### Finding a given bulk modulus within crystals that contain sulfur

One at a time, 12 crystals that contain sulfur are calculated with SevenNet-0 in SevenNet 0.13.0 until one reaches a bulk modulus of 58.27 GPa, within 2.00 GPa. The volume per atom of every candidate is known from earlier calculations:

| candidate | structure | volume per atom (Å³) |
|---|---|---|
| Ag2HgGeSe2S2 | Fmm2 | 25.80 |
| CdPbSeS | R3m | 25.20 |
| Rb4Ni3Pd3S8 | C2 | 24.83 |
| AlCuSeS | Cc | 20.36 |
| K2Al2SO3 | R-3m | 20.09 |
| LaTiSO2 | P4/mmm | 15.26 |
| Ti4SN4O | Cm | 17.21 |
| NaInS | P4/mmm | 28.27 |
| MnZnS2 | R3m | 21.15 |
| K2TaVS6 | P4/mmm | 21.76 |
| Mg6ZnS7 | R-3m | 17.65 |
| Zn2Cd2SeS3 | R3m | 24.00 |

Earlier results for crystals that contain sulfur show that a larger volume per atom mostly goes with a lower bulk modulus. This guides the choice.

For Rb4Ni3Pd3S8, the first candidate, the bulk modulus comes out as 20.94 GPa.

A smaller volume per atom should raise the result, so K2Al2SO3 (20.09 Å³) follows and gives 64.37 GPa.

The last two results, joined by a straight line, place the target at a volume per atom of about 20.76 Å³. MnZnS2, at 21.15 Å³, is nearest and gives 63.98 GPa.

Above the target. Next is K2TaVS6, whose volume per atom is larger at 21.76 Å³, giving 66.51 GPa.

Contrary to the rule, the result for K2TaVS6 is further from the target. Other factors besides the volume per atom play a part, and the search proceeds. A larger volume per atom should lower the result, so Zn2Cd2SeS3 (24.00 Å³) follows and gives 57.46 GPa.

This crystal fits the target, and no further candidates are needed.